The question here is which biaxial strain in the (0001) plane gives In3Ag7 (P3m1) a mean nearest-neighbour distance of 2.8529 Å, within 0.0005 Å. It is answered by a series of LDA calculations in SIESTA 5.4.2. Calculations are available only at the settings -2.25, -1.5, -0.75 and 0 %.

The search begins at 0 %, where the result is 2.8555 Å.

At this stage the value was too high. It is known that stretching a crystal usually moves its atoms apart. The search therefore turned to -0.75 %, and the result was 2.8531 Å.

The result falls within the tolerance, which ends the search after two runs.